At which pressure does the volume per atom of TiCu (P4/nmm) come to 13.864 Å³, within 0.030 Å³? This was determined from PBE calculations in VASP 6.6.1. Runs can only be performed at the following settings: 0, 1.5, 3 and 6 GPa.

At 0 GPa, a value of 14.448 Å³ is obtained. The value so far is too high. Since pressure lowers the volume per atom, the next run uses 1.5 GPa, which gives 14.287 Å³. A linear estimate from the last two runs puts the target at about 5.4 GPa. The closest setting available, 6 GPa, was used and gives 13.853 Å³. The target of 13.864 Å³ is thus met within tolerance, and the search stops here.

For reference, the complete set of runs is given below, in the order in which they were performed.

```
pressure (GPa)  volume per atom (Å³)
0                             14.448
1.5                           14.287
6                             13.853
```